The task in this entry is to find, among 13 crystals of space group P-43m, one whose formation energy is −0.61 eV/atom within 0.05 eV/atom. Each candidate is calculated separately with PET-OMat-S in UPET.

For each candidate, the table gives its mean nearest-neighbour distance from earlier calculations.

| candidate | mean nearest-neighbour distance (Å) |
|---|---|
| Si3Sn5 | 2.6757 |
| Mn8Co4Si3Ge | 2.4358 |
| SiGe4Sn3 | 2.5553 |
| Si7Sn | 2.4110 |
| Zr4Co4BiSb3 | 2.6430 |
| NaSc3HgSb4 | 2.9139 |
| RbK3Na4Te4 | 3.4021 |
| Hg4Te3Se | 2.8009 |
| TiSi3Ge4 | 2.4581 |
| Mg3Ag2Te4 | 2.8422 |
| SiSn3C4 | 2.0336 |
| AlIn3Sb4 | 2.7793 |
| Cu4OsN4 | 1.9731 |

In earlier results for crystals of space group P-43m, crystals with a larger mean nearest-neighbour distance mostly had a lower formation energy. I rely on this when picking the next candidate. A first calculation, for RbK3Na4Te4, gives a formation energy of −0.94 eV/atom. Since the result lies below the target, I choose a candidate with a smaller mean nearest-neighbour distance. It is Mg3Ag2Te4 (2.8422 Å), and the result is −0.59 eV/atom. This is the crystal I was looking for.